# Biaxial strain in the (11-20) plane and the density of Ga3AsPN (P3m1)

We seek the biaxial strain in the (11-20) plane for which the calculated density of Ga3AsPN (P3m1) equals 4.81 g/cm³ within 0.01 g/cm³. All runs use PET-OMat-S in UPET. The setting can take only the values -2.4, -1.2, 0, +1.2 and +2.4 %, and each run uses one of these.

A first calculation at 0 % gives 4.89 g/cm³. The value so far is too high. Since stretching a crystal usually lowers its density, the next setting is +1.2 %, which gives 4.81 g/cm³. This meets the target of 4.81 g/cm³ within the tolerance. The search is complete.